### Which share of Sb replaced by As gives Li3Sb (I4/mmm) the wanted mean nearest-neighbour distance

I looked for the share of Sb replaced by As that brings the mean nearest-neighbour distance of Li3Sb (I4/mmm) to 2.664 Å, within 0.009 Å, using r2SCAN in the unnamed code and trying one setting after another. I should add that I can only run the calculations at 0, 33.3, 66.7 and 100 % and at nothing in between.

At 0 %, the first calculation came out at 2.833 Å.

Because the run at the end of the range already gave too high a value, the remaining candidates all lay on one side of it. Of those, 66.7 % was next, and it gave 2.669 Å.

Since this lies within the tolerance, the search was complete after two runs.